# Finding the biaxial strain in the (100) plane that gives BaTeCNCl (P2_1/m) the wanted effective electron mass

The aim here is to find the biaxial strain in the (100) plane at which BaTeCNCl (P2_1/m) has an effective electron mass of 1.480 mₑ, within 0.010 mₑ. The calculations use PW91 in SIESTA 5.4.2. The crystal structures were relaxed with PBE before these calculations. The available runs cover -2.4, -1.2, 0, +1.2 and +2.4 %, and nothing in between or beyond.

Starting at 0 %, we get 1.425 mₑ. Too low so far. To see which way the value moves, we add a run at −2.4 %, which gives 1.346 mₑ. The last two points, joined by a straight line, hit the target at about +1.7 %. At +1.2 %, the nearest setting on offer, the result is 1.485 mₑ. That is within the tolerance, so the search stops here.